**Effect of thickness of a film with (110) faces on the electron affinity of SnSeS (Imma)**

The thickness of a film with (110) faces is varied until the calculated electron affinity of SnSeS (Imma) comes within 0.04 eV of 4.43 eV. All runs use HSE06@PBE in GPAW 26.7.0. These calculations used structures relaxed in advance with PBEsol. The admissible settings for a run are limited to 5.3, 8, 10.6 and 13.3 Å.

A first calculation at 8 Å gives a value of 4.87 eV.

The value lies above the target. To establish the direction, a second run is made at 5.3 Å, with the result 4.43 eV. As this is within the tolerance of the target value, no further runs were made. The search required two runs.